### Target density of In6SbAs5 (P3m1): determination of the strain along [0001] under uniaxial stress

The strain along [0001] under uniaxial stress is sought at which In6SbAs5 (P3m1) has a density of 5.407 g/cm³ within 0.006 g/cm³. Each run is a PBE calculation in GPAW. The choice of setting is restricted to -3, -2, -1 and 0 %.

The search begins at 0 %, giving 5.367 g/cm³. The current value is too low. It is known that stretching a crystal usually lowers its density, so the search moves to −1 % and obtains 5.396 g/cm³. The last step went the right way but not far enough, so the next run is at −2 %, further on. It gives 5.426 g/cm³. No setting meets the tolerance. The target 5.407 g/cm³ lies between the results for −2 % and −1 %, but neither is close enough. The nearest is −1 %, with 5.396 g/cm³. Linear interpolation reaches the target at about −1.4 %.